## Search among crystals that contain strontium for a crystal with the wanted electronic permittivity

This search goes through 16 crystals that contain strontium one at a time, calculating the electronic permittivity with PBEsol in VASP, until one reaches 3.33 within 0.10.

For each candidate, the band gap from previous calculations is listed below.

```
candidate           band gap (eV)
K2SrC2O6 (R-3m)              3.93
SrBrF (P4/nmm)               5.02
SrTe (rock salt)             1.55
Sr2InPO6 (Fm-3m)             1.40
Sr2HfTiO6 (I4/m)             2.72
Sr2HfGeO6 (Fm-3m)            4.56
SrMgTi2O6 (P4mm)             2.16
SrHfO3 (I4/mcm)              4.07
Ba2SrWO6 (R-3)               2.97
SrTi2GeO6 (P4mm)             1.18
BaSrNbAlO6 (F-43m)           3.05
SrMoSnO6 (P312)              1.99
SrCu2O2 (I4_1/amd)           1.76
SrLaInO4 (I4mm)              2.84
BaSrZr2O6 (R3m)              3.27
Sr2TaGaO6 (Fm-3m)            3.93
```

As a guide: in earlier results for crystals that contain strontium, a larger band gap usually came with a lower electronic permittivity.

The calculation for Sr2InPO6, the first candidate, gives 4.25.

Since that is too high, Sr2HfTiO6 is run next for its larger band gap (2.72 eV). It gives 5.25.

Against expectation, Sr2HfTiO6 lands further from the target. Band gap is evidently not the only factor, and the search continues. As the result is above the target, the next candidate should have a larger band gap. Sr2HfGeO6, at 4.56 eV, comes out at 4.33.

That is too high, so a crystal with a larger band gap is next: SrBrF, whose band gap is 5.02 eV. It gives 3.33.

That matches the target of 3.33. Search closed after four runs.